### Tuning the minimum direct gap of ZnS (zinc blende) through the biaxial strain in the (001) plane

At which biaxial strain in the (001) plane does the minimum direct gap of ZnS (zinc blende) come to 2.049 eV, within 0.010 eV? Calculations with PBE in FLEUR answer this. The geometries come from an earlier relaxation with PBEsol. No values are stored for settings other than 0, +0.8, +1.6 and +2.4 %.

The first run, at 0 %, gives 2.243 eV. A first run at the edge of the range gave a value that was too high. Because settings remain on one side only, +0.8 % is tried next. It gives 2.175 eV. The last two runs, joined by a straight line, point to about +2.28 %. The nearest setting available is +2.4 %, and it gives 2.047 eV. With the target of 2.049 eV met within the tolerance, the search ends.